# Target ionisation energy among films with (101) faces that contain sulfur

The aim is to find, among 11 films with (101) faces that contain sulfur, a crystal whose ionisation energy is 4.9 eV within 0.1 eV. Each candidate is calculated in turn with PBEsol in VASP 6.6.1.

The mean nearest-neighbour distance of each candidate is known from earlier calculations. The values are listed below.

| candidate | crystal structure | film | mean nearest-neighbour distance (Å) |
|---|---|---|---|
| Hf3S2O4(101) | – | 9 Å, S at the surface | 2.236 |
| NiS(101) | P4_2/mmc | 8.5 Å | 2.120 |
| Sc2BiSBrO3(101) | – | 7 Å, S at the surface | 2.120 |
| Na4SeS(101) | P4/mmm | 15.3 Å | 2.835 |
| ZnGa2TeS3(101) | – | 9 Å, Te at the surface | 2.297 |
| Ti2SO3(101) | – | 10 Å, S at the surface | 1.903 |
| Pt3SeS2(101) | – | 9 Å, Se at the surface | 2.282 |
| TlS(101) | I4/mcm | 5.1 Å | 2.667 |
| Pt3S2O(101) | – | 9 Å, O at the surface | 2.155 |
| PtS(101) | P4_2/mmc | 9.0 Å | 2.261 |
| ZnGa2S3O(101) | – | 9 Å, O at the surface | 2.047 |

The choice of candidates is guided by earlier results for films with (101) faces that contain sulfur. In these, the ionisation energy is mostly lower when the mean nearest-neighbour distance is larger.

The first candidate is Pt3S2O(101), with an ionisation energy of 5.3 eV. The result is above the target. A larger mean nearest-neighbour distance is chosen next: PtS(101), with 2.261 Å, which gives 5.4 eV. The rule of thumb fails for PtS(101), whose result moved away from the target. The mean nearest-neighbour distance does not account for everything. Since the value is too high, ZnGa2TeS3(101) is taken next for its larger mean nearest-neighbour distance of 2.297 Å. The result is 5.4 eV. The value lies above the target. The next choice is TlS(101), with a larger mean nearest-neighbour distance of 2.667 Å. It gives 4.9 eV. The result agrees with the target of 4.9 eV within the tolerance. This crystal is the one looked for.